The question is which of 15 crystals of space group P4/mmm that contain carbon has a transverse speed of sound of 4.29 km/s, to within 0.10 km/s. The transverse speed of sound is calculated for one candidate at a time with the unnamed code at the PBE level.

The volume per atom of every candidate is already known from previous calculations. The values are as follows.

```
candidate,volume per atom (Å³)
Nb2SiC,14.193
TiTaC2,10.729
ZrTiC2,11.725
ZrHfC2,12.813
TiWC2,10.241
Ta2SiC,14.148
V2SiC,11.787
TaVC2,10.263
TiNbC2,10.763
Cd2AgCCl,18.874
Sc2CN,12.133
HfWC2,11.349
Hf2SiC,15.899
W2SiC,13.213
HfNbC2,11.873
```

Among crystals of space group P4/mmm that contain carbon, a larger volume per atom has generally gone together with a lower transverse speed of sound in earlier results. The search makes use of this. Starting with Cd2AgCCl, one obtains a transverse speed of sound of 1.88 km/s. Being too low, the result points towards a smaller volume per atom. The choice falls on W2SiC (13.213 Å³), which gives 2.44 km/s. The value lies below the target, and TiWC2, whose volume per atom of 10.241 Å³ is smaller, is tried next. The result is 4.59 km/s. On a linear estimate from the last two results, the target corresponds to a volume per atom of roughly 10.656 Å³. The closest remaining candidate is TiTaC2, at 10.729 Å³, which yields 4.72 km/s. Against expectation, TiTaC2 lies further from the target than before, which shows that the volume per atom alone does not decide the outcome. We proceed with the search. As the result exceeds the target, the next candidate should have a larger volume per atom. ZrTiC2, with 11.725 Å³, yields 5.35 km/s. With ZrTiC2, the value has moved in the wrong direction, so factors other than the volume per atom must play a part. The search goes on. The next candidate, ZrHfC2, has a larger volume per atom, namely 12.813 Å³, since the last result was too high. Its value is 4.24 km/s. After six runs, ZrHfC2 is found to meet the target of 4.29 km/s, with 4.24 km/s.